We want the pressure at which Fe2PO5 (I4_1/amd) has a density of 4.04 g/cm³, give or take 0.01 g/cm³. The runs below use SevenNet-l3i5 in SevenNet 0.13.0. Only the following settings are available for the runs: 0, 2.5, 5 and 10 GPa.

The run at 10 GPa is the starting point, and it yields 4.25 g/cm³. At this point the result is too high. The physics helps here: pressure raises the density. So 5 GPa is the sensible next step, and it returns 4.11 g/cm³. Fitting a straight line to the last two runs suggests 2.5 GPa. The closest setting on offer is 2.5 GPa, and the result is 4.05 g/cm³. The result is within the tolerance around the target, which ends the search after three runs.

All of the runs discussed so far, in the sequence they were performed:

```
pressure (GPa)	density (g/cm³)
10	4.25
5	4.11
2.5	4.05
```